The question is at which biaxial strain in the plane normal to [001] the volume per atom of CdS (wurtzite) comes to 25.71 Å³, within 0.05 Å³. It is settled by PBE calculations run in the unnamed code. The settings open to us are limited to -3, -2.4, -1.8, -1.2, -0.6 and 0 %.

The first run, at 0 %, gives 26.04 Å³. Stretching a crystal usually gives it more volume. With the current value too high, that points to -1.8 %, which gives 25.50 Å³. Following a straight line through the last two runs, about -1.10 % should hit the target. At -1.2 %, the nearest setting available, the result is 25.68 Å³. Target reached within the tolerance after three runs, so no further runs are needed.

Runs described so far, listed in the order made:

| strain (%) | volume per atom (Å³) |
|---|---|
| 0 | 26.04 |
| -1.8 | 25.50 |
| -1.2 | 25.68 |